The task is to find which of 15 films with (11-20) faces has an electron affinity of 4.454 eV, to within 0.100 eV. Calculations with HSEsol in VASP 6.6.1 give the electron affinity of one candidate at a time. A prior relaxation with r2SCAN supplies the crystal structures for these calculations. The following table reports the band gap of each candidate as known from earlier calculations.

| candidate | crystal structure | film | band gap (eV) |
|---|---|---|---|
| MgZn4S5(11-20) | R3m | 7.8 Å | 3.80 |
| CdO(11-20) | wurtzite | 5.5 Å | 2.00 |
| AlBN2(11-20) | P3m1 | 10.0 Å | 3.83 |
| Al4GaSb5(11-20) | R3m | 8.7 Å | 1.32 |
| AlGaSbAs(11-20) | R3m | 6.3 Å | 0.67 |
| Al3In2P5(11-20) | R3m | 8.0 Å | 2.04 |
| MgCdS2(11-20) | R3m | 4.1 Å | 3.81 |
| ScInO3(11-20) | R3c | 10.8 Å | 3.41 |
| AlGa2In2P5(11-20) | R3m | 7.9 Å | 1.97 |
| Al3AsPN(11-20) | P3m1 | 3.7 Å | 2.42 |
| NaBeAs(11-20) | P6_3/mmc | 3.8 Å | 2.31 |
| KHgAs(11-20) | P6_3/mmc | 9.0 Å | 1.41 |
| Y2ScAlO6(11-20) | P-6m2 | 7.1 Å | 4.61 |
| GeSn2Te2Se(11-20) | P3m1 | 8.5 Å | 1.15 |
| B3SbAs2(11-20) | P3m1 | 3.5 Å | 1.89 |

Among films with (11-20) faces, a larger band gap mostly goes with a smaller electron affinity, as earlier results show. The search uses this to pick candidates.

1. First in line is MgZn4S5(11-20), with a calculated electron affinity of 3.101 eV.
2. To raise the result, the next candidate is Al3In2P5(11-20), whose band gap of 2.04 eV is smaller. It gives 3.960 eV.
3. The last two results, joined by a straight line, reach the target at a band gap of about 1.03 eV. Next comes GeSn2Te2Se(11-20), the closest left at 1.15 eV, which gives 3.999 eV.
4. The value lies below the target, and AlGaSbAs(11-20), with a smaller band gap of 0.67 eV, comes next. The calculation yields 4.733 eV.

After four runs, the search ends without a match. The results so far and the guiding rule place the wanted crystal at a band gap between 0.67 eV and 1.15 eV, yet none of the untried candidates falls in that range. The closest result belongs to AlGaSbAs(11-20), at 4.733 eV.